The aim is to find, among 8 crystals of space group Im-3m that contain fluorine, one with an effective electron mass of 0.575 mₑ, within 0.008 mₑ. Candidates are calculated one by one with PBEsol in VASP 6.6.1. Each candidate's band gap is already known from earlier calculations, as listed below.

```
candidate    band gap (eV)
Cs4Sn3PbF12            1.5
AlGa3F12               4.5
YAl3F12                7.1
Y3AlF12                6.7
Al3GaF12               6.1
Li3AgF4                1.7
Cs4SnPb3F12            2.1
Cs3RbF4                6.1
```

Earlier results for crystals of space group Im-3m that contain fluorine show that those with a larger band gap mostly have a larger effective electron mass. This guides the choice of candidate.

AlGa3F12 comes first. Its effective electron mass is 0.444 mₑ. The result falls short of the target, so a crystal with a larger band gap follows. YAl3F12, with 7.1 eV, gives 0.579 mₑ. A match. Search finished after two runs.